We have 10 crystals of space group Amm2. We want one with a net spin moment per atom of 1.62 μB, give or take 0.05 μB. Each candidate is calculated separately with r2SCAN in VASP. The crystal structures were relaxed before these calculations. This was done with another method, PBE. Here is a table of the density of states near the Fermi level for all candidates. The values come from earlier calculations.

| candidate | DOS within 0.2 eV of the Fermi level (states/eV per atom) |
|---|---|
| WMoO5 | 0.208 |
| FePdB2 | 0.384 |
| Mn5NiGeSn | 0.727 |
| CoCuC2 | 0.466 |
| Ba2NbFeO6 | 0.137 |
| FeNiB2 | 0.279 |
| FePtB2 | 0.310 |
| MnFeB2 | 0.405 |
| Fe2CoNiPd2 | 0.655 |
| Co2Pt4Ge3 | 0.336 |

Earlier work on crystals of space group Amm2 gives us a hint. If the density of states near the Fermi level is higher, the net spin moment per atom is mostly larger as well. We follow this hint when choosing. We start with FeNiB2. The calculation gives 0.37 μB. This falls short of the target. Next we look for a higher density of states near the Fermi level. We take Fe2CoNiPd2, whose density of states near the Fermi level is 0.655 states/eV per atom. It yields 1.59 μB. This crystal is the one we wanted. The search ends after two runs.